### Adjusting the mean nearest-neighbour distance of In2SbP (P3m1) by share of P replaced by As

This section follows a search for the share of P replaced by As at which the mean nearest-neighbour distance of In2SbP (P3m1) equals 2.6736 Å within 0.0040 Å, using PBE in VASP 6.6.1. The calculations can only be run at the following settings: 0, 25, 50, 75 and 100 %.

The first run, at 0 %, gives 2.6614 Å. Since the first run, made at the end of the range, gave a value that was too low, every setting that could raise it lies on the same side. We take 25 % next and find 2.6735 Å. This is within the tolerance of the target, so the search ends here.